At which biaxial strain in the (0001) plane does the volume per atom of LaCo5 (P6/mmm) reach 14.58 Å³, within 0.02 Å³? Calculations with PBE in VASP answer this. At settings other than -0.75, 0, +0.75 and +1.5 %, no runs can be done.

With 0 % as the starting point, the value is 14.48 Å³.

It is known that stretching a crystal usually gives it more volume. With the current value too low, that points to +1.5 %, and the run there gives 14.69 Å³.

By a linear estimate, the target lies at about +0.71 %. Running at the nearest setting, +0.75 %, yields 14.59 Å³.

This falls within the tolerance, so the search for 14.58 Å³ ends with three runs.